## Screening crystals of space group R3 that contain oxygen by Debye temperature

A Debye temperature of 510.6 K, within 10.0 K, is wanted from one of 13 crystals of space group R3 that contain oxygen. Calculations with PET-OMat-S in UPET 0.3.1 test the candidates one after another.

The candidates and their known mean atomic mass are as follows.

```
candidate  mean atomic mass (u)
InFe3O6                    37.8
ScBBi2O6                   57.0
Ti2FeNiO6                  30.6
TiMnAl2O6                  25.3
Li2TaNbO6                  38.4
Li2NbBiO6                  41.2
AlFe3O6                    29.1
VZn2BO6                    28.9
ScAlBi2O6                  58.6
LiNbMoO6                   32.4
ScGaBi2O6                  62.9
Hf2MnZnO6                  57.3
LaAl2BiO6                  49.8
```

A guide for crystals of space group R3 that contain oxygen: when the mean atomic mass is higher, the Debye temperature is mostly lower. Earlier results show this.

Li2NbBiO6 is tried first. Its Debye temperature is 481.4 K. The result falls short of the target, so a lower mean atomic mass is needed. InFe3O6 has 37.8 u and gives 523.3 K. With a straight line through the last two results, we expect the target near a mean atomic mass of 38.8 u. We take Li2TaNbO6 (38.4 u) and get 507.7 K. So this crystal is the one. The search took three runs.